### Finding the biaxial strain in the (010) plane that gives TiMo6 (Fmmm) a set volume per atom

VASP 6.6.1 calculations with PBEsol guide the search. The target is a volume per atom of 15.21 Å³ for TiMo6 (Fmmm), within 0.02 Å³. We vary the biaxial strain in the (010) plane. Our data set gives results at -2.4, -1.6, -0.8 and 0 % only.

At 0 % the calculation gives 15.36 Å³. Here stretching a crystal usually gives it more volume. Our result is too high, so -0.8 % is the sensible next step. It yields 15.22 Å³. This lies within the tolerance of the target, so the search ends.